## The longitudinal speed of sound of BaF2 (fluorite) and the pressure that delivers it

At what pressure does the longitudinal speed of sound of BaF2 (fluorite) reach 5.10 km/s, to within 0.03 km/s? Calculations with PBEsol in Quantum ESPRESSO answer the question. The choice is limited, as the calculations can be carried out only at 0, 4, 8 and 12 GPa.

We begin at 0 GPa, which yields 4.39 km/s. The search began at an extreme setting, and the result came out too low. That leaves settings on one side only. Trying 4 GPa next gives 4.68 km/s. On a straight line through the last two points, the target falls at about 9.8 GPa. The closest setting we can use is 8 GPa, and it yields 4.90 km/s. If the last two results are joined by a straight line, the target lies at about 11.6 GPa. The nearest setting available, 12 GPa, gives 5.08 km/s. The result is within the tolerance, so the search finishes after four runs.